# Candidates for a given minimum direct gap among crystals that contain chlorine

The question addressed is which of 11 crystals that contain chlorine has a minimum direct gap of 7.77 eV, within 0.20 eV. The minimum direct gap is calculated one candidate at a time with GLLB-SC in GPAW. The crystal structures had been relaxed with PBE+D3(BJ) before these calculations were made. Each candidate is listed below with its mean atomic mass, which was known beforehand.

\begin{tabular}{lrr}
\hline
candidate & structure & mean atomic mass (u) \\
\hline
BiSbSe2Cl2 & P2\_1/m & 93 \\
MgZnCl4 & C2/m & 39 \\
TiPbI3Cl3 & P3 & 93 \\
Sb2Te2ICl & P3m1 & 110 \\
GaTeCl & Pnnm & 78 \\
BiSeCl & Pnma & 108 \\
In2BrClO2 & Pmm2 & 63 \\
SiGeAs2Cl2 & C2 & 54 \\
ZrNCl & Pmmn & 47 \\
Hf2PS2Cl & Pm & 81 \\
MgCl2 & Cmcm & 32 \\
\hline
\end{tabular}

For crystals that contain chlorine, it is known from earlier results that a higher mean atomic mass mostly goes with a smaller minimum direct gap. Candidates are chosen with this in mind. A first calculation was made for ZrNCl, giving 3.52 eV. The value is too low. The search moves to a lower mean atomic mass. For MgCl2, with 32 u, the result is 7.71 eV. Since this crystal meets the target, it is taken as the result of the search, which required two runs.